**The minimum direct gap of crystals of space group Cm: a screening study**

We search 12 crystals of space group Cm for a crystal whose minimum direct gap is 1.43 eV to within 0.10 eV. Each candidate is calculated separately with LDA, using CP2K 2026.2. The structures were not relaxed with the method used for these calculations. They come from an earlier relaxation with r2SCAN. We already have the mean atomic mass for each crystal, as follows.

| candidate | mean atomic mass (u) |
|---|---|
| ScAl2B5N8 | 16.56 |
| AlGa3SbAs3 | 72.83 |
| Sc3Al3Ga2N8 | 29.21 |
| YSc4InN6 | 38.97 |
| MgZn7O8 | 38.12 |
| Al3Ga2InN6 | 34.94 |
| Al6Sb3As2P | 59.00 |
| Mg3Zn3Cd2O8 | 38.87 |
| ScAl2B5P8 | 25.05 |
| Al2In3As5 | 77.30 |
| GaAlN2 | 31.18 |
| GaAlSb2 | 85.06 |

The choice is guided by earlier results for crystals of space group Cm, in which a higher mean atomic mass mostly goes with a smaller minimum direct gap.

We start with MgZn7O8, which gives 0.95 eV. Since the result is below the target, the next candidate should have a lower mean atomic mass. We choose Sc3Al3Ga2N8 (29.21 u), which gives 1.50 eV. This crystal meets the target within the tolerance, and no further candidates need to be checked.